Searching among crystals that contain tin for a prescribed transverse speed of sound

The task is to find one of 9 crystals that contain tin whose transverse speed of sound is 3.621 km/s, within 0.080 km/s. The transverse speed of sound is obtained from calculations with PET-OMat-S in UPET 0.3.1, made for a single candidate at a time.

Earlier calculations provide the mean nearest-neighbour distance for every candidate, as collected below.

| candidate | mean nearest-neighbour distance (Å) |
|---|---|
| CaSn2Pb (P4/mmm) | 3.38 |
| CuSn4 (Ccce) | 2.79 |
| V4Ni4Si3Sn (P-43m) | 2.38 |
| NiCuSnBi (Pmm2) | 2.59 |
| Ni3Sn2Bi2 (C2/m) | 2.66 |
| CdAg2SnSe4 (Ama2) | 2.61 |
| Fe3SnC (Pm-3m) | 2.07 |
| Fe2SnPbO6 (R3) | 2.05 |
| Sn3N4 (P6_3/m) | 2.05 |

Earlier results for crystals that contain tin show that those with a larger mean nearest-neighbour distance mostly have a lower transverse speed of sound. This guides the choice among the candidates.

A first calculation, for CaSn2Pb, gives 1.635 km/s.

This is too low, so a crystal with a smaller mean nearest-neighbour distance comes next: V4Ni4Si3Sn, whose mean nearest-neighbour distance is 2.38 Å. It gives 3.464 km/s.

Being too low, this points towards a smaller mean nearest-neighbour distance. The candidate Fe3SnC, with a mean nearest-neighbour distance of 2.07 Å, gives 3.625 km/s.

This meets the target 3.621 km/s within the tolerance, and the search among the crystals concludes after three runs.